Calculations with r2SCAN in VASP were used to determine at which pressure the minimum direct gap of MgCdSn2O6 (R3) comes to 2.580 eV, within 0.010 eV. The calculations start from structures that had already been relaxed with PBEsol. Runs are available at 0, 2.5, 5 and 10 GPa and at no other settings, which means the setting in question can only be one of these.

The initial run is made at 0 GPa and gives 2.492 eV.

With the first run placed at an extreme setting and its result too low, the remaining choices all lay on one side of it. The search therefore continued with 5 GPa, and the result there was 2.650 eV.

A straight line through the last two runs reaches the target at about 2.8 GPa, so the nearest available setting, 2.5 GPa, is taken next and gives 2.574 eV.

That is close enough to 2.580 eV to fall within the tolerance, and no further runs were needed.